Target for InCuO2 (P6_3/mmc): a strain normal to the plane of −0.87 %, within 0.20 %. I change the biaxial strain in the (11-20) plane and calculate each setting with PBE in VASP. For this, I am restricted to runs at -1.6, -0.8, +0.8 and +1.6 %.

Run 1 at −1.6 %: 1.68 %. Result is too high. From physics, a crystal that is stretched in a plane usually gets thinner across it. Next I ran +0.8 %, and it gave −0.76 %. Good enough: the result is within tolerance, and I made two runs in total.